**Finding the pressure at which NbO (Pm-3m) reaches a set longitudinal speed of sound**

Problem: at which pressure does the longitudinal speed of sound of NbO (Pm-3m) reach 7.395 km/s, within 0.010 km/s? Calculations with PET-OMAD-S in UPET 0.3.1 answer this. Results can be obtained for 0, 1.5, 3 and 6 GPa, and for no other settings.

A first calculation at 0 GPa yields 7.307 km/s. Result of the first run: too low, at an extreme setting. That leaves the settings on one side only. Next: 3 GPa, which gives 7.438 km/s. The straight line through the last two points meets the target near 2.0 GPa. Next, then, is 1.5 GPa, with 7.372 km/s. Neither 1.5 GPa nor 3 GPa gives a result within the tolerance, although the target of 7.395 km/s lies between them and no setting exists in between. The nearer one is 1.5 GPa, which gives 7.372 km/s. Interpolating linearly, the target would be reached at about 2.0 GPa.